# Screening crystals of 5 elements for a target band gap

The search covers 15 crystals of 5 elements. The target is a band gap of 2.40 eV with a tolerance of 0.20 eV, and each candidate is calculated singly with LDA in SIESTA 5.4.2. The atomic positions and cell shapes had been optimised with PBE in advance.

The table below lists the candidates together with their mean atomic mass, which is already known.

```
candidate,structure,mean atomic mass (u)
Al8Co4Ni2PtRh,I4/mmm,54.2
TiSi2GeN4O2,P1,26.5
Sr4TaNbAl2O12,I4/mmm,43.5
NaLiTaNbO6,R3,40.0
BaSrZrNbO6,P4mm,50.5
ZrHfSiGeO8,P2,41.5
KBe2BH2O3,R32,13.1
Ge6Sn3Te3SeS5,P31m,78.6
AlGaInBN4,Pm,34.8
Sr2Pd4SbAs2P,P4mm,90.3
LiTaNbHO6,R3,37.8
SrCaTiSnO6,I-4,39.0
BaSrTiRuO6,P4mm,47.0
KCaCO3F,P-6m2,22.6
MgZnCdHgSe4,Aem2,89.8
```

Among crystals of 5 elements, a higher mean atomic mass mostly goes with a smaller value of the band gap, according to earlier results. The search uses this relation.

BaSrZrNbO6 is calculated first. The result is 0.00 eV.

Since the result is too low, a candidate with a lower mean atomic mass is chosen. KCaCO3F has a mean atomic mass of 22.6 u and gives 4.14 eV.

A linear estimate from the last two results places the target near a mean atomic mass of 34.3 u. The closest remaining candidate is AlGaInBN4, at 34.8 u. Its result is 1.54 eV.

Drawing a straight line through the two latest results gives a mean atomic mass of roughly 30.8 u. Among those left, TiSi2GeN4O2 lies nearest, at 26.5 u. It yields 2.39 eV.

This crystal meets the target of 2.40 eV within the tolerance. Four runs were needed in total.